**The pressure needed for a target bulk modulus in AlCo (CsCl type)**

This search looks for the pressure at which the bulk modulus of AlCo (CsCl type) hits 218.45 GPa to within 3.00 GPa, using PBEsol as implemented in VASP. Runs are possible only at 0, 3, 6, 9 and 12 GPa.

The first run, at 9 GPa, gives 232.31 GPa. That is too high, and a single run does not tell us which way to go, so we make a second run at 6 GPa. It gives 219.87 GPa. This is close enough to the target of 218.45 GPa, and the search stops after two runs.